Here, 12 crystals of two elements are candidates. One of them should have a density of 13.76 g/cm³, within 0.40 g/cm³. The candidates are calculated one by one with PBE+SOC, using the unnamed plane-wave code.

For each candidate, the mean atomic mass is known in advance. The values are as follows.

| candidate | structure | mean atomic mass (u) |
|---|---|---|
| YbS | rock salt | 102.56 |
| HfH2 | I4/mmm | 60.17 |
| AgAu3 | Cu3Au type | 174.69 |
| TaW | Cmmm | 182.39 |
| ZrSi2 | I4/mmm | 49.13 |
| MoN | rock salt | 54.98 |
| TlCl | rock salt | 119.91 |
| NbW | CsCl type | 138.37 |
| NbW | P4/nmm | 138.37 |
| TiGe | I-4m2 | 60.25 |
| BaZr3 | Fm-3m | 102.75 |
| TaN | wurtzite | 97.48 |

It has been found for crystals of two elements that, where the mean atomic mass is higher, the density is mostly higher as well. This guides the search.

A first calculation is made for TlCl. It gives 5.76 g/cm³. The result is too low. A higher mean atomic mass is therefore sought. AgAu3 is chosen (174.69 u), and it gives 16.37 g/cm³. Too high a value is found. Next comes NbW (CsCl type), whose mean atomic mass is lower, at 138.37 u. The result is 13.52 g/cm³. With NbW (CsCl type), the target is reached: 13.52 g/cm³. The search is complete after three runs.